Using LDA in VASP, we determined the pressure required for the mean nearest-neighbour distance of Co3Au3Sn2 (R3m) to equal 2.5312 Å within 0.0010 Å. Runs are available at 0, 2, 4 and 6 GPa and at no other settings.

An initial calculation at 0 GPa returned 2.5468 Å. The next setting, 2 GPa, was selected on physical grounds: the value so far was too high, and pressure usually brings the atoms closer together. This run gave 2.5381 Å. The last two results, joined by a straight line, point to about 3.6 GPa. A calculation at the nearest available setting, 4 GPa, gave 2.5305 Å. The result is within the tolerance, and no further runs were needed. In total the search took three runs.